## Search among crystals of two elements for a crystal with a set volume per atom

The question addressed is which of 14 crystals of two elements has a volume per atom of 15.0 Å³, within 0.5 Å³. The volume per atom is calculated one candidate at a time with PBE in VASP.

The following table gives the mean atomic mass, already known, for each candidate.

```
candidate,structure,mean atomic mass (u)
RuSb3,Cu3Au type,116.59
Ga2Se,P6_3/mmc,72.81
NaOs,P3m1,106.61
Ca3C8,P6/mmm,19.67
Sr4Bi,Pm-3m,111.89
Ge2H,P6_3/mmc,48.76
BeS4,Im-3m,27.45
TlRe3,Cu3Au type,190.75
Al3C,Fm-3m,23.24
IrB3,P6_3/mmc,56.16
Zn3C,P-6m2,52.04
In2O,antifluorite,81.88
Si4Ge,R-3m,36.99
TeF,rock salt,73.30
```

The selection is guided by a trend seen in earlier results for crystals of two elements: where the mean atomic mass is higher, the volume per atom is mostly larger as well.

A first calculation was made for Si4Ge, giving 21.1 Å³. That is too high, so the next candidate should have a lower mean atomic mass: Ca3C8, with a mean atomic mass of 19.67 u. It gives 9.6 Å³. A straight line through the last two results puts the target at a mean atomic mass of about 27.80 u. Of the remaining candidates, BeS4 comes nearest (27.45 u), and it gave 16.7 Å³. The last result lies above the target, which points to a crystal with a lower mean atomic mass. Al3C, at 23.24 u, produces 14.3 Å³. The search has been concluded without a match. On the basis of the results obtained so far and the rule used to guide the search, the wanted crystal is expected to have a mean atomic mass between 23.24 u and 27.45 u, but none of the untried candidates falls in that range. The closest result, 14.3 Å³, was obtained for Al3C.